Matching a wanted surface energy with one of the films that contain tungsten

The task: among 11 films that contain tungsten, find one with a surface energy of 1.5 J/m², within 0.1 J/m². Each candidate takes a PBE calculation in GPAW 26.7.0, run one after another. Here is the mean nearest-neighbour distance of each candidate, as found in earlier calculations.

```
candidate      crystal structure    film  mean nearest-neighbour distance (Å)
TaW2Si6(001)                Fmmm  13.8 Å                                 2.59
W3Si4Ge2(010)               C2/m   9.2 Å                                 2.55
WMo(100)                    Cmmm   6.3 Å                                 2.61
WN(11-20)                WC type   7.2 Å                                 2.14
TiWO4(010)                  Cmmm   6.9 Å                                 1.94
WO2(100)                  rutile  15.0 Å                                 1.95
WP2(010)                  Cmc2_1  11.2 Å                                 2.29
AlWN2(11-20)                P3m1   6.0 Å                                 1.89
NbWSi4(100)                 C2/m   8.0 Å                                 2.57
WSiGe(110)                  I4mm   4.6 Å                                 2.54
WMo2Si6(001)                C222  13.2 Å                                 2.52
```

We can use a trend from earlier results: in films that contain tungsten, a larger mean nearest-neighbour distance usually comes with a higher surface energy. Starting with W3Si4Ge2(010), we get a surface energy of 2.0 J/m². The result is above the target, so we move to a smaller mean nearest-neighbour distance. The crystal WP2(010), at 2.29 Å, gives 1.4 J/m². That is close enough to the target of 1.5 J/m², so this crystal is the answer.